### Screening crystals of space group I4/mmm for a target maximum zone-centre phonon frequency without LO shift

Which of 15 crystals of space group I4/mmm has a maximum zone-centre phonon frequency without LO shift of 662 cm⁻¹, within 30 cm⁻¹? Calculations with r2SCAN in VASP are run for one candidate at a time. The following table gives the known mean atomic mass of each candidate.

```
candidate	mean atomic mass (u)
Hf2Pd	154.5
NbAl3	43.5
CsO2	55.0
V2Sn	73.5
Ti2N2O	27.9
YbPd2Pb2	160.1
Sr4As2O	73.8
VAl3	33.0
TaAl3	65.5
BaO2	56.4
CaPd2As2	80.6
LuNi2Si2	69.7
YSc2InN4	43.7
Pb3Te2Se	159.3
V2In	72.2
```

Among crystals of space group I4/mmm, a higher mean atomic mass mostly goes with a smaller value of the maximum zone-centre phonon frequency without LO shift, according to earlier results. The search uses this relation.

First, V2In is examined. Its maximum zone-centre phonon frequency without LO shift is 303 cm⁻¹. This result is too low. A crystal with a lower mean atomic mass is taken next. This is Ti2N2O, with a mean atomic mass of 27.9 u, and it gives 782 cm⁻¹. A linear estimate based on the two most recent results suggests a mean atomic mass of about 39.0 u. The nearest remaining crystal is NbAl3, whose mean atomic mass is 43.5 u. It gives 367 cm⁻¹. The last two results define a straight line that meets the target at a mean atomic mass near 32.4 u. The candidate VAl3, with 33.0 u, comes closest. The calculation gives 401 cm⁻¹. The search ends without a match. The results so far and the rule that guided the search put the mean atomic mass of the wanted crystal between 27.9 u and 33.0 u. None of the untried candidates falls in that range. The closest result was that of Ti2N2O, at 782 cm⁻¹.